**Screening of crystals of space group I-4 for a chosen minimum direct gap**

I wanted to find which of 10 crystals of space group I-4 has a minimum direct gap of 6.358 eV, within 0.200 eV, calculating the minimum direct gap for one candidate at a time with SCAN in VASP.

From earlier calculations I already have the mean nearest-neighbour distance for every candidate, as shown in the following table.

```
candidate  mean nearest-neighbour distance (Å)
Sc2AlGaN4                                1.961
Ga2CdS4                                  2.320
Y2AlGaN4                                 2.010
YScGa2N4                                 2.025
AlPS4                                    2.081
BeSO4                                    1.489
AlGaIn2N4                                1.968
AlPO4                                    1.556
Sc2CdS4                                  2.458
AlPSe4                                   2.249
```

Earlier results for crystals of space group I-4 link the two properties: a larger mean nearest-neighbour distance mostly means a smaller minimum direct gap. I pick the candidate accordingly. I started with Y2AlGaN4 and obtained 3.225 eV. To bring the value up, I picked AlPO4, with a smaller mean nearest-neighbour distance (1.556 Å), and got 6.448 eV. This crystal is the one I was looking for.